In this example, the pressure is sought at which the volume per atom of ZrHfO4 (P-4m2) reaches 11.28 Å³, within 0.02 Å³. The question is answered by calculations with PET-OMat-S in UPET. For this question, the settings at which runs can be carried out are 0, 2, 4 and 6 GPa, and no others.

At 0 GPa, the first run gives 11.40 Å³. So far the result is too high. It is known that pressure lowers the volume per atom. Accordingly, 2 GPa is tried next, and 11.27 Å³ is obtained. The difference from the target, 11.28 Å³, is now within the tolerance, so the search can be ended.